# Determination of the pressure at which AlB3N4 (P-6m2) attains a target mean nearest-neighbour distance

The pressure at which the mean nearest-neighbour distance of AlB3N4 (P-6m2) reaches 1.5564 Å, within 0.0004 Å, was sought by calculations at the MACE-MPA-0+D3(BJ) level with MACE 0.3.16. The accessible settings are restricted to 0, 2, 4 and 6 GPa, and no runs are possible at any other value.

The search was started at 0 GPa. The result was 1.5591 Å. A value that is too high has been obtained up to this point. Since pressure usually brings the atoms closer together, the setting 4 GPa is selected next, and the result is 1.5537 Å.

A straight line through the last two runs reaches the target at about 2.0 GPa. The nearest available setting, 2 GPa, was used next and gave 1.5565 Å. This lies within the tolerance, and the search is ended.